The task is to find the strain along [001] under uniaxial stress that brings the transverse strain of ZrO2 (P2_1/c) to 0.313 %. A deviation of up to 0.030 % is accepted. We use rigid-ion Morse in LAMMPS. The available settings are -2, -1, +1 and +2 %. No others can be used.

First, a run at +2 %. It gives -0.382 %. The current result is too low. Because a crystal that is stretched in one direction usually shrinks across it, the search turned to +1 %, which gave -0.166 %. The last two runs define a straight line. It meets the target near -1.2 %. The nearest setting we can use is -1 %, which gives 0.149 %. The last two runs suggest, on a straight line, about -2.0 %. So the next run is at -2 %, the nearest setting. It gives 0.310 %. The result lies within the tolerance. No further runs are needed.